The aim is to find the strain along a shortest lattice vector under uniaxial stress that brings the band gap of TiBr2 (single layer) to 0.287 eV, within 0.010 eV. This is done by a sequence of calculations with r2SCAN in VASP 6.6.1. The settings open to calculation are restricted to -1.2, 0, +1.2 and +2.4 %.

A first calculation is made at 0 %, giving 0.351 eV. This exceeds the target, but one run alone does not reveal how the value responds to the setting. A second run at -1.2 % gives 0.416 eV. A straight line drawn through the last two points meets the target at about +1.2 %. The next run is carried out at the nearest available setting, +1.2 %, with the result 0.285 eV. Since this falls within the tolerance, the search is complete, three runs having been made.